## CsPbBr3 (cubic perovskite): finding the isotropic strain that gives a chosen band gap

For CsPbBr3 (cubic perovskite), the band gap depends on the isotropic strain. Runs with LDA in the unnamed code are used to find where it equals 1.31 eV, within 0.02 eV. Runs are possible at 0, +0.6, +1.2, +1.8, +2.4 and +3 % and at no other setting.

At 0 %, the calculation yields 1.17 eV. The opening run sat at one end of the range of settings. Its value is too low. This leaves only the settings on one side. The search continues with +1.8 %, which yields 1.40 eV. A linear estimate from the last two runs puts the target near +1.10 %. We run at +1.2 %, the closest available setting, and obtain 1.32 eV. The tolerance is satisfied. The search therefore ends.